Target for Bi2S3 (R-3m): a mean nearest-neighbour distance of 2.903 Å, within 0.006 Å. I vary the share of S replaced by Se and calculate each setting with PET-OMat-S+D3(BJ) in UPET 0.3.1. Runs are possible at 0, 33.3, 66.7, 83.3 and 100 % only, so I have to work with those points.

At 66.7 % the first run gives 2.829 Å. That is too low, and one run does not tell me which way to move, so I try 33.3 % next. It gives 2.797 Å. The value moved away from the target, so I switch to the other side, 83.3 %, and get 2.864 Å. Still short of the target in the same direction, so next is 100 %. Result: 2.904 Å. That is inside the tolerance, and I need no further runs.

For reference, here are all the runs, in the order I ran them.

```json
[
  {"share replaced (%)": 66.7, "mean nearest-neighbour distance (Å)": 2.829},
  {"share replaced (%)": 33.3, "mean nearest-neighbour distance (Å)": 2.797},
  {"share replaced (%)": 83.3, "mean nearest-neighbour distance (Å)": 2.864},
  {"share replaced (%)": 100, "mean nearest-neighbour distance (Å)": 2.904}
]
```